This search goes through 13 films that contain aluminium one at a time, calculating the ionisation energy with HSE03 in VASP 6.6.1, until one reaches 5.679 eV within 0.070 eV. The geometries used here come from an earlier relaxation with PBEsol.

The table below gives the band gap of every candidate, taken from earlier calculations.

| candidate | crystal structure | film | band gap (eV) |
|---|---|---|---|
| Sc2AlIn3N6(010) | – | 10 Å, N at the surface | 1.06 |
| Al2GaSb2As(100) | Imm2 | 6.4 Å | 0.47 |
| AlF3(10-10) | R-3c | 7.1 Å | 8.00 |
| Al4Sb3As(010) | Cm | 8.6 Å | 1.21 |
| ScAlGaN3(110) | I4mm | 8.6 Å | 2.47 |
| Al4GaP5(11-20) | R3m | 5.8 Å | 0.88 |
| ScAlN2(010) | C2/m | 7.6 Å | 1.54 |
| SrCaAl4Si4(11-20) | – | 8 Å, Ca at the surface | 0.82 |
| Al3As2P(11-20) | P3m1 | 7.9 Å | 1.66 |
| AlBN2(11-20) | – | 7 Å, Al at the surface | 3.03 |
| AlGaCu2O4(10-10) | P-3m1 | 12.6 Å | 2.10 |
| Al3InN4(010) | Cm | 8.0 Å | 2.52 |
| AlAs(10-10) | wurtzite | 13.9 Å | 1.96 |

For films that contain aluminium, earlier data show a higher ionisation energy mostly accompanying a larger band gap. That trend informs which candidate comes next.

1. Starting with Al3InN4(010): 6.016 eV.
2. Above target, hence a candidate with a smaller band gap: AlGaCu2O4(10-10), with 2.10 eV, giving 5.651 eV.

This is the crystal we were looking for, so the search stops here.